We want the biaxial strain in the (0001) plane at which Zn3AlInO6 (R3m) has a band gap of 1.278 eV, to within 0.004 eV. The runs use PBEsol in Quantum ESPRESSO 7.5. The available settings are -3, -2, -1 and 0 %. There are no runs at any other setting.

First run, at 0 %: 1.317 eV. Too high at an extreme setting means the search can only move one way. The next run uses -2 % and returns 1.276 eV. That meets the target of 1.278 eV within the tolerance, which ends the search. For exactly 1.278 eV, interpolation between runs gives about -1.90 %.